**Selecting from crystals of space group I4/mmm by Fermi velocity**

This search covers 9 crystals of space group I4/mmm and targets a Fermi velocity of 5.22 ×10⁵ m/s within 0.20 ×10⁵ m/s. The Fermi velocity is calculated for each candidate in turn, with SCAN in VASP.

Earlier calculations provide the following volumes per atom for the candidates.

```
candidate  volume per atom (Å³)
VRh2Sn                    14.94
TaW2                      16.07
TaAl2Ni                   14.25
CuRh2                     12.93
CaGe2                     24.29
CaSi2                     23.85
CuAu2                     15.17
NbPt2                     15.96
PdIr2                     14.01
```

Earlier results for crystals of space group I4/mmm show that those with a larger volume per atom mostly have a higher Fermi velocity, which guides our choice among them.

1. The first candidate is CuRh2, with a Fermi velocity of 3.38 ×10⁵ m/s.
2. The value is too low, and NbPt2, having a larger volume per atom of 15.96 Å³, is therefore examined. It gives 5.09 ×10⁵ m/s.

That matches the target of 5.22 ×10⁵ m/s, so this is the crystal sought.